Among 13 crystals that contain boron, the one with a volume per atom of 14.3 Å³, within 0.4 Å³, was sought by calculating one candidate after another with PBE in VASP 6.6.1.

The candidates are listed below together with their mean atomic mass, known in advance.

```
candidate,structure,mean atomic mass (u)
PbB,rock salt,109
W3B,Fm-3m,141
LiBH3,Imma,4
Ga3BSb4,P-4m2,88
Hf3B,P6_3/mmc,137
ZrB4C2,F-43m,23
B2SbP3,P-3m1,39
Si2B,P4/nmm,22
B2AsH2,Fmmm,20
Si7B,P4,26
ZrTi2B3,P6mm,37
NaB2,cubic Laves,15
SiB4N,F-43m,14
```

The choice of candidates was guided by a trend seen earlier for crystals that contain boron: where the mean atomic mass is higher, the volume per atom is mostly larger as well. Hf3B is taken first, and its volume per atom comes to 17.5 Å³. The value is too high, which points to a crystal with a lower mean atomic mass, and PbB, whose mean atomic mass is 109 u, yields 18.1 Å³. The value for PbB runs counter to the rule of thumb and moves away from the target, so the mean atomic mass alone does not settle the matter, and the search continues. To bring the value down, the search moves to a lower mean atomic mass and takes Ga3BSb4 (88 u), which gives 26.8 Å³. With Ga3BSb4, the value moves away from the target rather than toward it, so the mean atomic mass cannot be the whole story. The search therefore continues. Being too high, the result leads to LiBH3, a candidate with a lower mean atomic mass of 4 u. Its calculation gives 5.9 Å³. To raise the value, the search moves to a higher mean atomic mass and takes B2SbP3 (39 u), which gives 14.4 Å³. This is the crystal the search was looking for, so no further candidates were examined.